**Search for a target surface energy among films with (110) faces**

We search 16 films with (110) faces for a surface energy of 0.658 J/m², allowing a tolerance of 0.100 J/m². Each candidate is treated individually with VASP 6.6.1 at the LDA level.

Previously calculated values of the mean nearest-neighbour distance are available for all candidates and are reported in the table that follows.

```
candidate      crystal structure    film  mean nearest-neighbour distance (Å)
PtSn4(110)                  Ccce   8.3 Å                                2.673
MnCo2Si(110)             Heusler   5.8 Å                                2.329
TiN(110)               rock salt  10.3 Å                                2.030
TaC(110)             zinc blende   6.7 Å                                2.013
LiInO(110)                P4/mmm  10.4 Å                                2.066
MnRh(110)              CsCl type  12.5 Å                                2.516
HfSiO4(110)             I4_1/amd   6.9 Å                                1.712
FeCoRuSi(110)              F-43m   8.0 Å                                2.391
AlAs(110)            zinc blende  12.2 Å                                2.428
SnSeS(110)                I4_1md   5.3 Å                                2.508
CdTe(110)            zinc blende  11.4 Å                                2.749
ZnSnSb2(110)               I-42d   6.6 Å                                2.647
TmZn(110)              CsCl type   4.9 Å                                2.857
TiFeCoRe(110)               P4mm   6.2 Å                                2.379
MgO(110)             zinc blende   8.0 Å                                1.909
FeNi2Pt(110)                Pmmm   6.2 Å                                2.455
```

Among films with (110) faces, previous calculations indicate that a larger mean nearest-neighbour distance generally accompanies a lower surface energy, and the selection is made accordingly.

The first candidate is CdTe(110), with a calculated surface energy of 0.356 J/m². The result being too low, the search proceeds to ZnSnSb2(110), whose mean nearest-neighbour distance of 2.647 Å is smaller. It returns 0.634 J/m². With this result, the desired crystal has been found after two runs in total.